A target density of states near the Fermi level among crystals that contain aluminium

Which of 11 crystals that contain aluminium has a density of states near the Fermi level of 0.12 states/eV per atom, within 0.01 states/eV per atom? The density of states near the Fermi level is calculated with PBE+D3(BJ) in Quantum ESPRESSO, one candidate at a time.

For each candidate, the mean nearest-neighbour distance comes from earlier calculations. They are listed below.

```
candidate          mean nearest-neighbour distance (Å)
Al2TeSe2 (R3m)                                   2.596
AlAuSeO (R3m)                                    2.302
AlGaP2N4 (Pmm2)                                  1.830
Al2GePbO6 (P-3m1)                                1.906
AlBAs2 (P-3m1)                                   2.171
Al2Cu (I4/mcm)                                   2.500
AlAgSeO (R3m)                                    2.319
Al2B2PN3 (R3m)                                   1.721
AlGa (R-3m)                                      2.835
Al2TeSe2 (R-3m)                                  2.563
AlCuTe2 (Amm2)                                   2.677
```

Among crystals that contain aluminium, a larger mean nearest-neighbour distance usually goes with a higher density of states near the Fermi level. The search uses this as a guide. The first candidate is Al2B2PN3. Its density of states near the Fermi level comes out at 0.06 states/eV per atom. This is below the target. A candidate with a larger mean nearest-neighbour distance should help, and Al2GePbO6 has one, at 1.906 Å. Its result is 0.11 states/eV per atom. With 0.11 states/eV per atom, Al2GePbO6 is the crystal we were looking for. It took two runs to find it.